One candidate at a time, the minimum optical phonon frequency is calculated with PET-OMat-S in UPET 0.3.1 until one of 9 crystals of space group Imm2 gives 115.4 cm⁻¹ within 3.0 cm⁻¹.

Known bulk modulus per candidate, taken from previous calculations:

```
candidate	bulk modulus (GPa)
Al2GaP3	79.40
MgHg2Te3	32.35
Cd2HgSe2S	45.63
SiGe8C	69.75
GaIn4P5	61.07
VNiPd	189.95
TaNbWC3	310.15
Ga5SbAs4	55.03
Si9Sn	78.98
```

Guide for the search: in crystals of space group Imm2, earlier results pair a higher bulk modulus mostly with a higher minimum optical phonon frequency.

Starting with VNiPd, the minimum optical phonon frequency comes out as 149.6 cm⁻¹. The result is too high. The next candidate is Al2GaP3, with a lower bulk modulus of 79.40 GPa. It gives 114.3 cm⁻¹. This crystal is the one sought. Search complete.